**Tuning the mean nearest-neighbour distance of GaInSe2 (I222) through the biaxial strain in the (001) plane**

Using VASP with PBE, runs at several settings were made to find the biaxial strain in the (001) plane at which the mean nearest-neighbour distance of GaInSe2 (I222) is 2.6765 Å, within 0.0020 Å. Only the settings -2, -1, 0, +1 and +2 % were available for the runs.

A first run was made at +1 % and gave 2.7108 Å. It is known that stretching a crystal usually moves its atoms apart. As the current value was too high, this pointed towards 0 %, and that run returned 2.6995 Å. From a linear estimate based on the last two runs, the target should be reached at about −2.0 %. Running at the nearest available setting, −2 %, gives 2.6769 Å. As this falls within the allowed deviation from 2.6765 Å, the search stopped here, having taken three runs in total.

The following table brings together each of these runs, listed in the order they were done.

```
strain (%)  mean nearest-neighbour distance (Å)
1                                        2.7108
0                                        2.6995
−2                                       2.6769
```